Here we want to know what biaxial strain in the (111) plane brings the mean nearest-neighbour distance of YFe2 (cubic Laves) to 2.6591 Å, within a tolerance of 0.0050 Å. Each step is a calculation with PBE using GPAW. In this tutorial, the only settings we can run are -4.5, -3, -1.5 and 0 %.

Starting at 0 %, the result is 2.7196 Å. So far the value is too high. Since stretching a crystal usually moves its atoms apart, the next setting should lie on the side this points to, so we try -1.5 %. It gives 2.6883 Å. A straight line through the last two runs reaches the target at about -2.9 %. The nearest available setting is -3 %, which gives 2.6569 Å. Here the result matches the target of 2.6591 Å within the tolerance, and the search ends.